For Li3In2 (R-3m), we vary the shear strain between [1-100] and [0001] until the mean nearest-neighbour distance matches 2.8462 Å within 0.0006 Å. All runs use PBE in GPAW 26.7.0. The available settings are limited to 0, +1.5, +3 and +4.5 %.

The first run, at 0 %, gives 2.8546 Å. The result at the extreme setting exceeds the target, which leaves settings on a single side. Of these, +3 % is the next to run, and it returns 2.8463 Å. This lies within the tolerance of the target, and the search ends here.